The question addressed here is which of 11 crystals of space group Imm2 reaches a minimum direct gap of 0.70 eV, allowing a deviation of 0.06 eV. Candidates were calculated singly with MS2 in GPAW. The crystal structures used here had previously been relaxed with PBE.

The known mean atomic masses of the candidates are as follows.

```
candidate,mean atomic mass (u)
AlGa2As2P,57.87
BaCaTi2O6,36.91
Al2GaAs2P,50.75
HfTi2SnO8,43.41
Ga5AsP4,54.74
In5AsP4,77.29
Al3SbP2,44.11
AlGaInAs3,72.72
Ga2InAs2P,72.51
B3SbP2,36.02
Ga3SbP2,65.48
```

In earlier results for crystals of space group Imm2, crystals with a higher mean atomic mass have mostly shown a smaller minimum direct gap. This observation is used to choose among the candidates.

For Ga5AsP4, the first candidate, the calculated minimum direct gap is 1.79 eV. The next candidate is In5AsP4, selected for its higher mean atomic mass of 77.29 u, since the previous value was too high. Its result is 0.58 eV. The last two results define a straight line. It reaches the target at a mean atomic mass of about 75.05 u. Among those left, AlGaInAs3 is closest, at 72.72 u, and gives 0.72 eV. This is the crystal that was looked for, and the search concludes after three runs.